**Screening crystals that contain barium by formation energy**

The task is to find, among 13 crystals that contain barium, a crystal with a formation energy of -0.478 eV/atom, to within 0.100 eV/atom. Each candidate is calculated separately with MACE-MPA-0 in MACE.

The table below lists the volume per atom of each candidate from earlier calculations.

```json
[
  {"candidate": "BaCaSb4O12 (P-31m)", "volume per atom (Å³)": 15.13},
  {"candidate": "Ba2IrO4 (I4/mmm)", "volume per atom (Å³)": 15.97},
  {"candidate": "BaAl2PbO6 (P4/mmm)", "volume per atom (Å³)": 11.84},
  {"candidate": "BaZr2PbO6 (Pm)", "volume per atom (Å³)": 15.38},
  {"candidate": "BaSrHfNbO6 (F-43m)", "volume per atom (Å³)": 14.30},
  {"candidate": "Ba4BiAs (Cmcm)", "volume per atom (Å³)": 42.20},
  {"candidate": "BaSrZrHfO6 (I-4)", "volume per atom (Å³)": 14.66},
  {"candidate": "BaCaNb2O6 (Imm2)", "volume per atom (Å³)": 13.54},
  {"candidate": "Ba2SiGe (Amm2)", "volume per atom (Å³)": 32.59},
  {"candidate": "BaZrAl8 (C2/m)", "volume per atom (Å³)": 20.76},
  {"candidate": "Ba2PdO3 (Immm)", "volume per atom (Å³)": 18.17},
  {"candidate": "BaZrAl2O6 (I-42m)", "volume per atom (Å³)": 11.15},
  {"candidate": "BaRu2O6 (P-31m)", "volume per atom (Å³)": 15.65}
]
```

Earlier results for crystals that contain barium show that those with a larger volume per atom mostly have a higher formation energy. This guides the choice of the next candidate. First we calculate Ba2PdO3: the formation energy is -2.063 eV/atom. This is too low, so the next candidate has a larger volume per atom: Ba2SiGe, with 32.59 Å³. It gives -0.498 eV/atom. This crystal meets the target of -0.478 eV/atom, and the search stops here.